Which of 10 indium-doped crystals that contain arsenic has a substitution energy of 1.4 eV, within 0.1 eV? I calculated the substitution energy with MACE-MPA-0 in MACE 0.3.16, one candidate at a time. The following table shows, for every candidate, the change in volume per atom known from earlier calculations.

| candidate | crystal structure | defect | change in volume (%) |
|---|---|---|---|
| LiZnFe2As2 | P4mm | In-doped, cell of 24 atoms | 2.643 |
| Al3Ga3As4P2 | P3m1 | In-doped, cell of 36 atoms | 1.313 |
| CdAs2 | I4_122 | In-doped, cell of 24 atoms | 0.345 |
| KHgAs | P6_3/mmc | In-doped, cell of 24 atoms | 0.268 |
| CdSiAs2 | I-42d | In-doped, cell of 32 atoms | -0.237 |
| CdSnAs2 | R-3m | In-doped, cell of 28 atoms | -0.053 |
| BeCdGe2As4 | I-4 | In-doped, cell of 40 atoms | 0.229 |
| Ni2BiAs | P-6m2 | In-doped, cell of 32 atoms | -0.964 |
| MgSnAs2 | I-42d | In-doped, cell of 32 atoms | 0.447 |
| Ga2SbAs | P-4m2 | In-doped, cell of 32 atoms | 1.432 |

For indium-doped crystals that contain arsenic, earlier results indicate that a larger change in volume per atom mostly goes with a higher substitution energy, and I chose the candidates with this in mind.

The first candidate is In-doped BeCdGe2As4, and its substitution energy comes out as 0.1 eV. The result lies below the target, so the next candidate was In-doped LiZnFe2As2, with a larger change in volume per atom of 2.643 %. Its result is 1.4 eV. This crystal meets the target of 1.4 eV, and I ended the search here.